Runs with EAM in LAMMPS 22 Jul 2025 search for the share of Cu replaced by Pd that brings the lattice parameter a of Co2Cu (P2/m) to 4.420 Å, within 0.002 Å. At 0, 8.33, 12.5 and 25 % a run is possible, and at no other setting.

Starting at 8.33 % yields 4.392 Å. That is too low. One run cannot show which way to go, so a second one follows at 12.5 %. It gives 4.399 Å. The last two results, joined by a straight line, point to about 25.0 %. At 25 %, the closest setting, the value is 4.421 Å. Close enough to 4.420 Å. The search stops after three runs.

Every run mentioned so far is collected in the following table, first to last.

```
share replaced (%)  a (Å)
8.33                4.392
12.5                4.399
25                  4.421
```